For 13 crystals of space group P3m1 that contain carbon, the longitudinal speed of sound is computed one by one with PET-MAD-S 1.6 using UPET 0.3.1, until a value of 6.874 km/s within 0.100 km/s is found. Known values of the mean atomic mass are given for all candidates in the following table.

```
candidate  mean atomic mass (u)
MoSi3C4                      29
Ti2MoCN2                     39
ZrHf2C2N                     81
Nb4P3C                       60
In2CS                        68
ZrTa5CN5                     90
V2WCN2                       54
Zr2MoCN2                     53
Ge7C                         65
SiSnC2                       43
ZrHfCN                       74
TaSi2C3                      46
Hf2MoCN2                     82
```

For crystals of space group P3m1 that contain carbon, a lower longitudinal speed of sound has mostly been found together with a higher mean atomic mass in earlier results, and candidates are chosen on this basis. A first calculation is made for ZrHfCN, giving 6.405 km/s. As the value lies below the target, In2CS is selected, having a lower mean atomic mass of 68 u. It gives 4.571 km/s. With In2CS, the distance to the target increases, so the mean atomic mass cannot be the only relevant quantity. The search is carried on. As the value lies below the target, SiSnC2 is selected, having a lower mean atomic mass of 43 u. It gives 7.895 km/s. A straight line through the last two results puts the target at a mean atomic mass of about 51 u. Of the candidates left, Zr2MoCN2 comes nearest, at 53 u. It gives 7.346 km/s. A straight line through the last two results puts the target at a mean atomic mass of about 62 u. Of the remaining candidates, Nb4P3C comes nearest (60 u) and gives 6.878 km/s. The crystal sought is Nb4P3C, with a value of 6.878 km/s.